The task is to find, among 10 crystals that contain sodium, a crystal whose density is 2.106 g/cm³ within 0.090 g/cm³. The calculations use LAK in VASP 6.6.1. They are done one candidate at a time.

We already know the mean atomic mass of every candidate. It is listed below:

| candidate | mean atomic mass (u) |
|---|---|
| Na2BrCl (P4/mmm) | 40.3 |
| NaNbS2 (P6_3/mmc) | 45.0 |
| NaCdCl3 (cubic perovskite) | 48.4 |
| NaZnAs (P4/nmm) | 54.4 |
| NaMnFeO4 (Imma) | 28.3 |
| NaCoO2 (R-3m) | 28.5 |
| Na2MgC2O6 (R-3) | 17.3 |
| NaCNO (R3m) | 16.3 |
| NaSiNO (R3m) | 20.3 |
| Na3SbS4 (I-43m) | 39.9 |

The trend holds within crystals that contain sodium. Earlier results link a higher mean atomic mass to a higher density in most cases. So the mean atomic mass guides the choice.

1. First candidate: NaCdCl3, with a density of 2.822 g/cm³.
2. Above the target, so we move to a lower mean atomic mass. Na3SbS4 (39.9 u) yields 2.822 g/cm³.
3. The last result is too high. So the next candidate has a lower mean atomic mass: NaCoO2, at 28.5 u. It gives 4.956 g/cm³.
4. The rule of thumb does not hold for NaCoO2. Its result moved away from the target. Clearly, the mean atomic mass is not the only factor. We are above the target. We pick a crystal with a lower mean atomic mass. That is NaCNO, with 16.3 u, and it gives 2.027 g/cm³.

That crystal meets the target of 2.106 g/cm³. The search ends after four runs.